We want to find the strain along [001] under uniaxial stress at which the volume per atom of Al2Ga2GeO8 (C2/m) reaches 10.37 Å³, within 0.01 Å³. We answer this with calculations using MACE-MPA-0+D3(BJ) in MACE. The runs are limited to -1, 0, +1 and +2 %.

At 0 %, the first run gives 10.40 Å³. The value so far is too high. We know that stretching a crystal usually gives it more volume. So the next run used −1 %. It gave 10.37 Å³. So the target of 10.37 Å³ is met within the tolerance. It took two runs.